Using PBE in SIESTA, we went through 8 films with (11-20) faces that contain tin one candidate at a time, looking for one with a density of states near the Fermi level of 0.635 states/eV per atom, within 0.010 states/eV per atom.

For reference, the table below lists the mean nearest-neighbour distance of each candidate, taken from earlier calculations.

<table>
<tr><th>candidate</th><th>crystal structure</th><th>film</th><th>mean nearest-neighbour distance (Å)</th></tr>
<tr><td>InAuPdSn(11-20)</td><td>–</td><td>8 Å, In at the surface</td><td>2.7688</td></tr>
<tr><td>CdCu2Sn(11-20)</td><td>P-6m2</td><td>6.3 Å</td><td>2.5759</td></tr>
<tr><td>AuPdSn2(11-20)</td><td>–</td><td>8 Å, Sn at the surface</td><td>2.7677</td></tr>
<tr><td>SnGeSiC(11-20)</td><td>R3m</td><td>5.6 Å</td><td>2.0864</td></tr>
<tr><td>NiSnAs2(11-20)</td><td>R3m</td><td>6.0 Å</td><td>2.3860</td></tr>
<tr><td>AuPdSnPb(11-20)</td><td>–</td><td>8 Å, Pb at the surface</td><td>2.7983</td></tr>
<tr><td>ZnSnN2(11-20)</td><td>P-6m2</td><td>7.4 Å</td><td>2.0927</td></tr>
<tr><td>NiAuSn2(11-20)</td><td>P-3m1</td><td>10.4 Å</td><td>2.6320</td></tr>
</table>

We are guided by earlier results for films with (11-20) faces that contain tin, in which a larger mean nearest-neighbour distance mostly came with a higher density of states near the Fermi level.

The search starts with InAuPdSn(11-20), which gives 0.533 states/eV per atom. The result falls short of the target, which points to a larger mean nearest-neighbour distance. We therefore take AuPdSnPb(11-20) (2.7983 Å) and obtain 0.638 states/eV per atom. That result lies within the tolerance, which makes this crystal the one sought. The search took two runs in total.